**Picking out a crystal with the right minimum direct gap from crystals of three elements**

Which of these 12 crystals of three elements has a minimum direct gap of 1.74 eV, to within 0.10 eV? To find out, we calculate the minimum direct gap for one candidate at a time, using PBE in VASP. To guide the search, we can use the mean atomic mass, which is known for all candidates. Here it is:

```
candidate        mean atomic mass (u)
Cr2SiO4 (Fddd)                   28.0
LuIn3O6 (R3)                     61.5
BiHS (P4/nmm)                    80.7
AlAsO4 (P3_221)                  27.7
CaZrO3 (Cm)                      35.9
GePb2O6 (C222)                   64.8
TaVO5 (Cm)                       44.6
Al5GaAs6 (Cm)                    54.5
SrPbO3 (Cmcm)                    68.6
Al4AsP3 (P-4m2)                  34.5
K2SnF6 (P-3m1)                   34.5
SiGe5N8 (F-43m)                  35.9
```

When we choose among the candidates, a pattern from earlier results helps. In crystals of three elements, those with a higher mean atomic mass mostly have a smaller minimum direct gap. We start with GePb2O6, whose minimum direct gap comes out as 0.68 eV. Since the value is too low, a crystal with a lower mean atomic mass is chosen next. This is Al5GaAs6, with 54.5 u, and it gives 1.10 eV. Too low. So the next pick has a lower mean atomic mass. TaVO5, with 44.6 u, gives 1.75 eV. We can stop here: this crystal meets the target of 1.74 eV.